Using PBEsol in VASP 6.6.1, we search for the pressure at which the maximum zone-centre phonon frequency without LO shift of Mg2SiO4 (spinel) equals 844.47 cm⁻¹ within 2.00 cm⁻¹. You can only run the calculation at the following settings: 0, 2.5, 5 and 7.5 GPa.

At 0 GPa, the first calculation gives 810.29 cm⁻¹. With 5 GPa, the next run gives 833.76 cm⁻¹. This is the only direction left, because the first run used the last setting at one end of the range and its value was too low. A straight line through the last two runs reaches the target at about 7.3 GPa. The nearest available setting is 7.5 GPa, which gives 845.09 cm⁻¹. We are within the tolerance now, so the search stops here after three runs.